We search 10 crystals that contain indium for a minimum direct gap of 3.008 eV, within 0.100 eV, calculating one candidate at a time with PBEsol in VASP. For reference, the table lists the volume per atom of each candidate, taken from earlier calculations.

```
candidate,volume per atom (Å³)
InAsO3 (R3m),15.6
GaInCu2O4 (P2/m),12.3
InB5As6 (Cm),15.6
Al2InB5N8 (I-4m2),8.1
Al3Ga3InAs7 (Cm),23.5
Ga4InAs3P2 (R3m),22.7
AlInO3 (R3c),10.2
ScAlIn2As4 (P3m1),26.8
Sc2Al3In2N7 (Cm),10.5
LiInO2 (P4_12_12),13.5
```

Earlier results for crystals that contain indium show that those with a larger volume per atom mostly have a smaller minimum direct gap, and we use this to guide the choice of the next candidate.

We start with AlInO3 and obtain a minimum direct gap of 2.395 eV. That is too low, so the next candidate should have a smaller volume per atom: Al2InB5N8, with 8.1 Å³, which gives 2.988 eV. This crystal satisfies the target of 3.008 eV, which ends the search.